Worked solution: matching the density of GeC (rock salt) by choice of share of Ge replaced by Si

I search for the share of Ge replaced by Si at which the density of GeC (rock salt) comes to 5.42 g/cm³, accepting a deviation of 0.10 g/cm³. Each run is a PBE calculation in VASP 6.6.1. I can only carry out calculations at 0, 25, 50, 75 and 100 % and at no other setting.

The first run, at 75 %, gives 4.77 g/cm³. The result falls short of the target. I do not yet know the direction, so I try 100 % next, giving 3.99 g/cm³. From the last two points, a straight line gives roughly 54 %. The closest setting I can use is 50 %, and it gives 5.45 g/cm³. I am now within the tolerance of the target and stop after three runs.